For Ag (fcc), the biaxial strain in the (001) plane is sought at which the strain normal to the plane comes to -2.41 % (within 0.20 %). Calculations with LDA in SIESTA 5.4.2 were used for this. Calculations can be carried out at -1.5, -0.75, +0.75 and +1.5 % only.

A first calculation was made at -0.75 %, giving 1.23 %. The value so far is too high. Since a crystal that is stretched in a plane usually gets thinner across it, the next run uses +0.75 %, which gives -1.25 %. A straight line through the last two runs reaches the target at about +1.45 %. The nearest available setting is +1.5 %, which gives -2.32 %. The result is close enough to the target of -2.41 %, and three runs were needed in total.